## Tuning the volume per atom of MgHgO2 (R-3m) through the share of Mg replaced by Ca

Aim: find the share of Mg replaced by Ca at which MgHgO2 (R-3m) has a volume per atom of 16.381 Å³, within 0.200 Å³, using revPBE0 in the unnamed plane-wave code. We can run at 0, 33.3, 66.7 and 100 % only.

The first run, at 100 %, gives 17.902 Å³. Because the first run already sits at the end of the available range and its result is too high, the search continues on the one remaining side with 66.7 %, which yields 16.408 Å³. This meets the target of 16.381 Å³ within tolerance, and no further runs are needed.